The aim is to find, among 13 crystals that contain scandium, one with a linear thermal expansion coefficient at 300 K of 16 ×10⁻⁶/K ± 1 ×10⁻⁶/K. Candidates are calculated one by one with PET-OMAD-S in UPET.

The table below lists the shear modulus of each candidate from earlier calculations.

\begin{tabular}{lrr}
\hline
candidate & structure & shear modulus (GPa) \\
\hline
YSc3Ag4 & Im-3m & 29.8 \\
Sc3PbB & Pm-3m & 68.0 \\
ScAu2 & I4/mmm & 51.3 \\
YSc3Pt4Sb4 & P-43m & 55.2 \\
ScZrN2 & P4/mmm & 168.0 \\
Sc4Se3S & Pm-3m & 44.6 \\
Sc4AsP3 & Pm-3m & 56.4 \\
Sc3GaO & Pm-3m & 63.6 \\
YScSi2O7 & C2 & 60.8 \\
Sc4Cu3Ag & Im-3m & 38.3 \\
ScHf3N4 & Pm-3m & 168.1 \\
Sc3TiN4 & Pm-3m & 185.7 \\
ScCuSn & half-Heusler & 53.6 \\
\hline
\end{tabular}

Earlier results for crystals that contain scandium show that those with a higher shear modulus mostly have a smaller linear thermal expansion coefficient at 300 K. This guides the choice.

First candidate: Sc4Cu3Ag. Result: 14 ×10⁻⁶/K. Too low. Next is YSc3Ag4, whose shear modulus is lower at 29.8 GPa. The result is 16 ×10⁻⁶/K. This is the crystal sought. The search ends after two runs.